# Finding a crystal with a given Debye temperature among crystals that contain hafnium

Among 11 crystals that contain hafnium, which one has a Debye temperature of 170 K, within 8 K? Calculations with LDA in GPAW check one candidate at a time. The table below gives the known mean atomic mass of each candidate.

| candidate | structure | mean atomic mass (u) |
|---|---|---|
| HfAlNi2 | Heusler | 81 |
| HfPt | CsCl type | 187 |
| HfIr | P4/mmm | 185 |
| ZrHfGe2 | P4/mmm | 104 |
| HfAlCu2 | Heusler | 83 |
| HfPtSi | half-Heusler | 134 |
| HfRu | CsCl type | 140 |
| Zr3HfO8 | C222 | 48 |
| HfSnO3 | cubic perovskite | 69 |
| HfGeO4 | Cmmm | 53 |
| HfRhAs | half-Heusler | 119 |

Earlier results for crystals that contain hafnium show that a higher mean atomic mass mostly goes with a lower Debye temperature. We use this to choose.

The calculation for HfRhAs comes first. It gives a Debye temperature of 303 K. Above the target. The next candidate, HfPt, has a higher mean atomic mass of 187 u. It gives 171 K. So this is the crystal we wanted. It meets 170 K.